The aim was to find the biaxial strain in the (110) plane for which the volume per atom of Al2BAs3 (I-4m2) equals 18.994 Å³ to within 0.020 Å³. To this end, LDA calculations were run with Quantum ESPRESSO. No runs can be carried out except at -1.5, -1, -0.5 and 0 %.

A first calculation was made at -1.5 %, yielding 18.891 Å³.

A value that is too low has been obtained up to this point. Since stretching a crystal usually gives it more volume, the setting -0.5 % is selected next, and the result is 19.095 Å³.

A linear estimate from the two most recent runs gives about -1.00 %. Since -1 % is the nearest available setting, it was used. The result was 18.994 Å³.

The target of 18.994 Å³ is thus met within the tolerance, and the search is ended after three runs.